Target: an effective hole mass of 1.64 mₑ, within 0.08 mₑ. Candidates: 11 crystals that contain oxygen. Each is calculated in turn with PBE+D3 in SIESTA. The structures used here are PBE relaxations.

Known values of the band gap, from earlier calculations:

```
candidate      structure  band gap (eV)
AlInCdO4             R3m          0.885
MgZn2CdO4            R3m          0.557
Mg4CdO5             Immm          2.214
AlGaIn2O6             R3          1.895
Ba6Na2BiSbO12        R-3          1.845
Na2Ca6BiSbO12        R-3          1.949
LuAl2GaO6             R3          3.625
Na2Pb6BiSbO12        R-3          1.042
SnSiO4           P-42_1m          1.527
Sn2Bi2O7           Fd-3m          2.728
Al3InO6               R3          3.513
```

Earlier results for crystals that contain oxygen show that those with a larger band gap mostly have a larger effective hole mass. This guides the choice of candidate.

1. For Al3InO6, the first candidate, the effective hole mass comes out as 2.33 mₑ.
2. That is too high, so the next candidate has a smaller band gap: Sn2Bi2O7, at 2.728 eV. It gives 3.37 mₑ.
3. Contrary to the guide, Sn2Bi2O7 moves the result away from the target. Other factors besides the band gap matter here. The search continues. Since the value is too high, MgZn2CdO4 is tried next for its smaller band gap of 0.557 eV. It gives 0.66 mₑ.
4. The last two results, joined by a straight line, reach the target at a band gap of about 1.342 eV. Of those left, SnSiO4 (1.527 eV) is closest. It gives 1.63 mₑ.

The result lies within the tolerance, so this is the crystal being sought.